# Which biaxial strain in the (0001) plane gives V3BiSb (R-3m) the volume per atom I want

The question here is which biaxial strain in the (0001) plane gives V3BiSb (R-3m) a volume per atom of 18.49 Å³, within 0.01 Å³. I calculated it with PET-OMat-S in UPET 0.3.1. The only settings available for runs are -0.5, 0, +0.5 and +1 %.

First run: 0 %, result 18.43 Å³. The result so far is too low. Since stretching a crystal usually gives it more volume, I moved to +0.5 %, which gives 18.49 Å³. That is close enough to 18.49 Å³, so I ended the search here.